### Tuning the band gap of GeO2 (rutile) through the biaxial strain in the (100) plane

The question here is which biaxial strain in the (100) plane brings the band gap of GeO2 (rutile) to 3.18 eV within 0.05 eV. It is answered with PBE0@PBE calculations in GPAW. All structures used here had first been relaxed with PBEsol. The choice is limited to 0, +1.5, +3 and +4.5 %, because runs were possible only at these settings.

We start at 0 %, which gives 4.15 eV. With the first run at the limit of the range and its value too high, only the settings on the far side were left to try. +3 % came next and gave 3.58 eV. A linear estimate from the last two runs puts the target at about +5.1 %, so the next run is at +4.5 %, the nearest setting available. It gives 3.21 eV. This meets the target within the tolerance, which ended the search.

The following table gives every run from this section in the order of calculation.

| strain (%) | band gap (eV) |
|---|---|
| 0 | 4.15 |
| 3 | 3.58 |
| 4.5 | 3.21 |